# VTe2 (single layer): biaxial strain in its plane required for a target work function

The biaxial strain in its plane is sought at which VTe2 (single layer) has a work function of 4.642 eV, within 0.004 eV, using calculations with PBEsol in GPAW 26.7.0. No settings other than 0, +1, +2 and +3 % were accessible to the calculations.

The initial run at 0 % yields 4.618 eV. The value from the first run, made at an extreme setting, lies below the target. With the search thus confined to one side, +2 % follows and gives 4.673 eV. Drawn through the last two runs, a straight line meets the target at about +0.9 %. The next run is at +1 %, the nearest setting, and gives 4.641 eV. The result meets the target of 4.642 eV within the tolerance, so the search stops here.

In order of execution, the runs are as follows.

| strain (%) | work function (eV) |
|---|---|
| 0 | 4.618 |
| 2 | 4.673 |
| 1 | 4.641 |